### Finding the strain along [0001] under uniaxial stress that gives Al5SbAs4 (R3m) the wanted mean nearest-neighbour distance

For Al5SbAs4 (R3m), we search for the strain along [0001] under uniaxial stress that gives a mean nearest-neighbour distance of 2.4931 Å within 0.0020 Å, calculating each setting with PET-OMat-S in UPET 0.3.1. Keep in mind that calculations are available only at -0.8, 0, +0.8 and +1.6 %, so the answer has to be one of these settings.

We start at +1.6 % and obtain 2.5176 Å. So far the result is too high. Recall that stretching a crystal usually moves its atoms apart. Following that, we try +0.8 % next and obtain 2.5081 Å.

Fitting a straight line to the last two results suggests -0.46 %. Rounding to the nearest available setting, we run -0.8 % and get 2.4901 Å. We now know the target lies between -0.8 % and +0.8 %. Trying 0 % in that interval, we find 2.4987 Å. The search ends without a match. The neighbouring settings -0.8 % and 0 % give results on either side of 2.4931 Å, and both fall outside the tolerance. Of the two, -0.8 % comes closest, at 2.4901 Å. Interpolating linearly between them puts the target at about -0.52 %.